**Finding the strain along the line at right angles to a shortest lattice vector under uniaxial stress at which GeS2 (single layer) reaches a target mean nearest-neighbour distance**

Calculations at the r2SCAN level in VASP were used to locate the strain along the line at right angles to a shortest lattice vector under uniaxial stress at which GeS2 (single layer) attains a mean nearest-neighbour distance of 2.2448 Å, to within 0.0008 Å. Runs can be carried out only at -1.5, 0, +1.5 and +3 %, with no intermediate settings.

We began at 0 %, which yields 2.2362 Å. With the current value too low, the choice of the next setting follows from the fact that stretching a crystal usually moves its atoms apart. Accordingly, +3 % is calculated next and yields 2.2451 Å. The run at +3 % gives 2.2451 Å and thus meets the target, which completes the search after two runs. Interpolation between the runs places the setting for exactly 2.2448 Å at roughly +2.90 %.